Our goal: tune the uniaxial strain along x until the shortest interatomic distance of ZnGeP2 (chalcopyrite) comes to 2.348 Å, to within 0.001 Å. Each run is a PBEsol calculation done in the unnamed code. The settings we can run are 0, +0.75, +1.5, +2.25 and +3 %, and those are the only ones available to us.

At 0 %, our first calculation comes out at 2.334 Å.

Here the physics tells us where to go: stretching a crystal usually moves its atoms apart. Our value is too low, so we step to +1.5 % and get 2.342 Å.

The direction was right, the step was too small. So we continue to +2.25 % and get 2.347 Å.

Close enough, so no further runs are needed.